# Determination of the pressure that yields a prescribed mean nearest-neighbour distance in TiSi2O6 (C222)

The pressure at which the mean nearest-neighbour distance of TiSi2O6 (C222) reaches 1.6439 Å, within 0.0009 Å, is sought here by calculations with PBEsol in GPAW. The settings considered here are restricted to 0, 2, 4 and 6 GPa.

The search is begun at 0 GPa, where 1.6503 Å is found.

It is known that pressure usually brings the atoms closer together. With the current value too high, the calculation was therefore repeated at 4 GPa, which yielded 1.6381 Å.

A straight line through the last two runs reaches the target at about 2.1 GPa. The nearest available setting, 2 GPa, gives 1.6440 Å.

This lies within the tolerance, and the search was concluded after three runs.